# Choosing the biaxial strain in the (001) plane at which GeO2 (rutile) attains a required minimum direct gap

We want the biaxial strain in the (001) plane at which GeO2 (rutile) has a minimum direct gap of 3.015 eV, within 0.009 eV. To find it, runs are made with G0W0@PBEsol in VASP. Before these calculations, the structures were relaxed with PBE. A run may be requested at 0, +0.75, +1.5 and +2.25 %, but not at any other setting.

At 0 %, the starting point, the result is 3.093 eV. With the first setting already at the limit of the range and its result too high, every remaining candidate lies on one side. Next in line is +1.5 %, with a result of 2.941 eV.

From the last two runs, a linear estimate places the target near +0.77 %. The run at +0.75 %, the nearest available, yields 3.012 eV. This is within the tolerance of the target, and the search is complete.